### Locating a prescribed effective hole mass within a set of crystals that contain germanium

Among 14 crystals that contain germanium, the aim is to find one with an effective hole mass of 1.05 mₑ, within 0.05 mₑ. The effective hole mass is calculated with PBEsol in VASP, one candidate at a time.

Previous calculations have determined the band gap of all candidates. The table gives these results.

| candidate | structure | band gap (eV) |
|---|---|---|
| NbRhGe | half-Heusler | 0.64 |
| SiGeSn2O6 | R3 | 1.96 |
| SiGeSn2N4 | Cm | 0.63 |
| HfGeO4 | Pmmn | 1.18 |
| Si6GeSnO16 | Immm | 3.56 |
| Zn2GeO3 | Imm2 | 0.88 |
| Si2GePbO8 | C2/m | 1.29 |
| GeSnSe3S | P1 | 1.31 |
| Si5Ge9 | R3m | 0.37 |
| GeC | R-3m | 0.41 |
| Hf2SiGeO8 | Cmm2 | 2.74 |
| TiPtGe | half-Heusler | 0.89 |
| Y2MgGeO6 | P4/mmm | 2.68 |
| Sr2Ca2GeSn | Pmn2_1 | 0.32 |

In crystals that contain germanium, the effective hole mass has mostly increased with the band gap in earlier results. The search relies on this tendency when choosing candidates.

For the first candidate, HfGeO4, the effective hole mass is 1.56 mₑ. The target lies below this value. The next crystal should have a smaller band gap, and Sr2Ca2GeSn, at 0.32 eV, is chosen. Its result is 0.36 mₑ. A straight line through the last two results puts the target at a band gap of about 0.81 eV. Of the remaining candidates, Zn2GeO3 comes nearest, with 0.88 eV. It gives 1.29 mₑ. A linear estimate based on the two most recent results suggests a band gap of about 0.74 eV. The nearest remaining crystal is NbRhGe, whose band gap is 0.64 eV. It gives 0.40 mₑ. The search ends without a match. The results so far and the rule that guided the search put the band gap of the wanted crystal between 0.64 eV and 0.88 eV. None of the untried candidates falls in that range. The closest result was that of Zn2GeO3, at 1.29 mₑ.